**Finding a target mean nearest-neighbour distance among crystals that contain boron**

The search covers 13 crystals that contain boron. Target: a mean nearest-neighbour distance of 1.476 Å, within 0.030 Å. Each run is one PBE+D3(BJ) calculation in GPAW 26.7.0 for one candidate.

We already have the mean atomic mass for all candidates. They are listed here.

| candidate | structure | mean atomic mass (u) |
|---|---|---|
| AuBSe2 | P3m1 | 91 |
| AlBN2 | P-3m1 | 16 |
| BAsO4 | I-4 | 25 |
| AlB5N6 | R32 | 14 |
| AlBAs2 | P-6m2 | 47 |
| InB5N6 | R32 | 21 |
| AlB5PN5 | Cm | 15 |
| B2PN | P-6m2 | 17 |
| ScB5P6 | Amm2 | 24 |
| AlB3N4 | P-6m2 | 14 |
| B2PN | Cmm2 | 17 |
| InB3AsN3 | Pmm2 | 33 |
| B2SbN | Cmm2 | 39 |

For crystals that contain boron, a higher mean atomic mass mostly means a larger mean nearest-neighbour distance. We use this to choose the next candidate. The first candidate is AlB5PN5. Its mean nearest-neighbour distance comes out at 1.520 Å. This is too high. So the next crystal should have a lower mean atomic mass. We take AlB5N6, with mean atomic mass 14 u. It gives 1.487 Å. This crystal meets the target of 1.476 Å. The search ends after two runs.